# A wanted maximum gap near the Fermi level sought among germanium-doped crystals

Among 14 germanium-doped crystals, one with a maximum gap near the Fermi level of 0.46 eV, within 0.10 eV, is sought. The maximum gap near the Fermi level is calculated for one candidate after another with r2SCAN in VASP.

The candidates are listed below together with their distance to the site's neighbours, taken from earlier calculations.

```
candidate    crystal structure                      defect  mean distance to neighbours (Å)
Sr4As2O                 I4/mmm  Ge-doped, cell of 35 atoms                            3.396
AlInP2                   I-42d  Ge-doped, cell of 32 atoms                            2.468
AlIn2SbP2                I-4m2  Ge-doped, cell of 30 atoms                            2.561
AlCuO2                    R-3m  Ge-doped, cell of 28 atoms                            1.915
Na3P                  P6_3/mmc  Ge-doped, cell of 24 atoms                            3.125
BP                 zinc blende  Ge-doped, cell of 32 atoms                            2.056
AlN                   wurtzite  Ge-doped, cell of 36 atoms                            2.037
LaScAl2O6                 Imm2  Ge-doped, cell of 40 atoms                            1.895
Os2Si3                    Pbcn  Ge-doped, cell of 40 atoms                            2.665
CaBi2O4                   Imma  Ge-doped, cell of 28 atoms                            1.802
Mg2InAgTe4               I-42m  Ge-doped, cell of 32 atoms                            2.761
SiC2N4                   Pn-3m  Ge-doped, cell of 56 atoms                            1.622
CdP2                    Pna2_1  Ge-doped, cell of 24 atoms                            2.307
Al2Ga3As2P3                 Cm  Ge-doped, cell of 30 atoms                            2.446
```

It is known from earlier results for germanium-doped crystals that the maximum gap near the Fermi level is mostly smaller when the distance to the site's neighbours is larger. The search is directed accordingly.

As the first candidate, Ge-doped Mg2InAgTe4 is calculated, and its maximum gap near the Fermi level comes out as 0.64 eV.

This is too high, so a crystal with a larger distance to the site's neighbours is taken next: Ge-doped Na3P, with 3.125 Å. It gives 0.43 eV.

This crystal matches the target of 0.46 eV, and the search is stopped.